The lattice parameter a of B2PN (P-6m2) should come to 2.9064 Å, within 0.0006 Å. The pressure that achieves this is sought with PBE+D3(BJ) in GPAW. The available settings are 0, 1, 2 and 3 GPa, and nothing in between can be run.

At 0 GPa, the first result is 2.9149 Å. The value so far is too high. Since pressure usually shortens the lattice parameters, the next setting is 2 GPa. It gives 2.9060 Å. Here the search ends, since the result is within the tolerance.